Finding a wanted band gap among crystals of 5 elements

The task is to find, among 8 crystals of 5 elements, a crystal with a band gap of 3.4 eV, within 0.1 eV. Each candidate is calculated in turn with SCAN in VASP 6.6.1. We took structures that had already been relaxed with PBEsol.

The candidates and their mean atomic mass, which is known in advance, are as follows.

| candidate | mean atomic mass (u) |
|---|---|
| YSc3Al3In2N9 (P31m) | 37 |
| YInMoSnS8 (I-4m2) | 56 |
| BaSrHfTiO6 (I-4) | 55 |
| Ba4ZrHfPb2O12 (I4/mmm) | 71 |
| ScAlGaInO6 (Cm) | 35 |
| Y2Sc4AlGaN8 (Fmmm) | 35 |
| Y2Re4SiGeC2 (Amm2) | 105 |
| NaLiTaNbO6 (R3) | 40 |

Earlier results give us a hint for crystals of 5 elements. Those whose mean atomic mass is higher mostly have a band gap that is smaller, so we pick candidates with that in mind.

The search begins with Y2Re4SiGeC2, which gives 0.0 eV. That is too low, so the next candidate should have a lower mean atomic mass: BaSrHfTiO6, with 55 u. It gives 3.1 eV. With the result below the target, the next choice is YSc3Al3In2N9, which has a lower mean atomic mass of 37 u. Its result is 2.0 eV. Against expectation, YSc3Al3In2N9 ends up further from the target. The mean atomic mass is only part of the picture, and the search continues. We need to go up, so we try a lower mean atomic mass: ScAlGaInO6 at 35 u, which gives 3.4 eV. This is close enough, so the search ends with this crystal after four runs.